The question is at what strain along [0001] under uniaxial stress the minimum direct gap of SnC (P6_3mc) equals 1.459 eV, give or take 0.010 eV. Each run is a PBE+D3(BJ) calculation in CP2K 2026.2. The crystal structures were relaxed beforehand with PBEsol. Keep in mind that runs are restricted to -1.6, -0.8, 0, +0.8 and +1.6 %.

At 0 %, the result is 1.629 eV. That is too high. One run alone does not tell which way to go, so the next is at +1.6 %. It gives 1.457 eV. Close enough to the target of 1.459 eV. The search ends after two runs.